# How to set the pressure so that AlIn2AsP2 (P3m1) reaches a chosen density

We want the pressure at which AlIn2AsP2 (P3m1) has a density of 4.359 g/cm³, give or take 0.007 g/cm³. The runs below use PBE in Quantum ESPRESSO. Only the following settings are available for the runs: 0, 0.5, 1 and 2 GPa.

A first calculation at 0 GPa comes out at 4.288 g/cm³. The value so far is too low. Since pressure raises the density, the next setting to try is 0.5 GPa, and that gives 4.322 g/cm³. Drawing a straight line through the last two points puts the target near 1.04 GPa. The closest setting I can use is 1 GPa, and it gives 4.355 g/cm³. That meets the target within the tolerance, and the search ends here.

Below is a summary of every calculation mentioned above, listed in the order it was done.

```
pressure (GPa),density (g/cm³)
0,4.288
0.5,4.322
1,4.355
```